Which of 14 crystals that contain cadmium had a band gap of 3.4 eV, within 0.2 eV? To find out, we calculated the band gap of one candidate at a time, using G0W0@LDA in ABINIT. The structures used here came from an earlier relaxation with PBE. Before starting, we collected the known mean atomic mass of each candidate in a table.

```json
[
  {"candidate": "CsCdCl3 (cubic perovskite)", "mean atomic mass (u)": 70.33},
  {"candidate": "ZrCdSeC (P3m1)", "mean atomic mass (u)": 73.65},
  {"candidate": "CdPbF4 (P4/mmm)", "mean atomic mass (u)": 65.93},
  {"candidate": "Cd2SeS (P-4m2)", "mean atomic mass (u)": 83.96},
  {"candidate": "CdSe (zinc blende)", "mean atomic mass (u)": 95.69},
  {"candidate": "KCdCl3 (cubic perovskite)", "mean atomic mass (u)": 51.57},
  {"candidate": "LiCdF3 (cubic perovskite)", "mean atomic mass (u)": 35.27},
  {"candidate": "CdZnS2 (P3m1)", "mean atomic mass (u)": 60.48},
  {"candidate": "ZnCdSeS (P3m1)", "mean atomic mass (u)": 72.21},
  {"candidate": "Cd3Se2S (P3m1)", "mean atomic mass (u)": 87.87},
  {"candidate": "TlCdCl3 (cubic perovskite)", "mean atomic mass (u)": 84.63},
  {"candidate": "CdF2 (fluorite)", "mean atomic mass (u)": 50.14},
  {"candidate": "Cd2SeS (P3m1)", "mean atomic mass (u)": 83.96},
  {"candidate": "RbCdCl3 (cubic perovskite)", "mean atomic mass (u)": 60.85}
]
```

Among crystals that contain cadmium, a higher mean atomic mass had mostly gone together with a smaller band gap in earlier results. This pattern helped us decide which candidate to try.

1. The first candidate was ZnCdSeS, and its band gap came out as 1.8 eV.
2. The result was below the target. We therefore picked CdF2, with a lower mean atomic mass of 50.14 u, and got 5.6 eV.
3. A straight line through the last two results put the target at a mean atomic mass of about 62.92 u. Of the candidates left, RbCdCl3 came nearest (60.85 u), and it gave 3.7 eV.
4. We were above the target. Following the rule of thumb, we tried CdPbF4, whose mean atomic mass of 65.93 u is higher. The result was 5.2 eV.
5. The calculation for CdPbF4 moved away from the target. This went against the rule of thumb, so the mean atomic mass did not tell the whole story. The search continued. We were above the target. Following the rule of thumb, we tried CsCdCl3, whose mean atomic mass of 70.33 u is higher. The result was 3.5 eV.

Its result fell within the tolerance of the target, and we ended the search after five runs.